### ScTaO4 (I-4m2) with the strain along [100] under uniaxial stress varied to match a required transverse strain

The exercise asked at which strain along [100] under uniaxial stress the transverse strain of ScTaO4 (I-4m2) reached -0.954 %, within 0.100 %. Calculations with PBEsol in VASP 6.6.1 were used to answer it. The available settings were -3, -1.5, +1.5 and +3 %, and no calculations were made between or beyond them.

The first run, at +1.5 %, gave -0.478 %.

The result so far was too high. Since a crystal that is stretched in one direction usually shrinks across it, the next run used +3 %, which gave -0.894 %.

With the result inside the tolerance around the target of -0.954 %, the search finished after two runs.